The question is which of 13 films with (0001) faces has a density of states near the Fermi level of 1.9 states/eV per atom, within 0.1 states/eV per atom. The density of states near the Fermi level is calculated for one candidate at a time with LDA in GPAW. The following table lists the candidates together with their mean nearest-neighbour distance, taken from earlier calculations.

```
candidate     crystal structure                     film  mean nearest-neighbour distance (Å)
NiCu(0001)                    –   8 Å, Cu at the surface                                 2.42
Li2Mn(0001)                   –  15 Å, Mn at the surface                                 2.81
Cu3Sn(0001)            P6_3/mmc                    4.2 Å                                 2.54
LiAu(0001)                    –  10 Å, Au at the surface                                 2.55
Ni(0001)                      –   8 Å, Ni at the surface                                 2.41
TaSi2(0001)              P6_222                   10.9 Å                                 2.56
Hf(0001)                 P6/mmm                   13.1 Å                                 2.84
LiAg(0001)                    –  10 Å, Ag at the surface                                 2.63
Li(0001)                      –  10 Å, Li at the surface                                 2.94
Bi(0001)                   R-3m                    7.7 Å                                 3.04
Li2Ag(0001)                   –  15 Å, Ag at the surface                                 2.76
In3Ni2(0001)              P-3m1                    5.2 Å                                 2.62
NiPd(0001)                    –   8 Å, Pd at the surface                                 2.41
```

Within films with (0001) faces, those with a larger mean nearest-neighbour distance have in earlier results mostly shown a lower density of states near the Fermi level. The next candidate is chosen with this in mind.

Starting with LiAu(0001), one obtains 0.3 states/eV per atom. The value lies below the target. Choosing a smaller mean nearest-neighbour distance, the next candidate is Ni(0001) at 2.41 Å, giving 1.9 states/eV per atom. The crystal thus meets the target of 1.9 states/eV per atom, and no further candidate is examined.